**Searching films that contain silver for a target ionisation energy**

Among 10 films that contain silver, one is sought whose ionisation energy is 6.74 eV within 0.05 eV. Calculations with HSE06 in the unnamed plane-wave code are run on one candidate after another.

Earlier calculations give the band gap for each candidate:

| candidate | crystal structure | film | band gap (eV) |
|---|---|---|---|
| AlAgO2(10-10) | P6_3/mmc | 7.5 Å | 2.432 |
| Mg2AlAgS4(100) | I-42m | 5.7 Å | 2.564 |
| Ag2GeTeS2(100) | Imm2 | 6.2 Å | 1.521 |
| GaAg2BS4(100) | I-4 | 5.5 Å | 2.583 |
| Ag2SnSeS2(100) | Cmc2_1 | 12.2 Å | 1.854 |
| CdAg2SiS4(100) | I-42m | 11.0 Å | 2.009 |
| SrAgBiSe3(010) | P2_1/m | 8.4 Å | 2.018 |
| BaAgSeF(100) | P4/nmm | 6.5 Å | 1.809 |
| In2CuAgTe2Se2(100) | C2 | 12.2 Å | 1.328 |
| InAg2BS4(100) | I-4 | 11.1 Å | 2.252 |

In earlier results for films that contain silver, the ionisation energy was mostly higher where the band gap was larger. This helps decide which candidate to try. We start with Ag2GeTeS2(100) and get 5.80 eV. The value falls short, so we pick CdAg2SiS4(100), with a larger band gap of 2.009 eV. Its result is 6.72 eV. This crystal meets the target, and we stop.